For NbS (NiAs type), the pressure is varied until the density equals 7.09 g/cm³ within 0.01 g/cm³. Each run uses LDA in SIESTA 5.4.2. Only the settings 0, 2.5, 5 and 7.5 GPa are accessible to the calculations.

At 0 GPa, the first calculation yields 6.93 g/cm³. The current value is too low. Since pressure raises the density, the next run moves to 2.5 GPa, which gives 7.01 g/cm³.

The last two runs define a straight line that meets the target at about 5.0 GPa. At 5 GPa, the nearest setting available, the result is 7.09 g/cm³. The result matches 7.09 g/cm³ within the tolerance. The search ends here.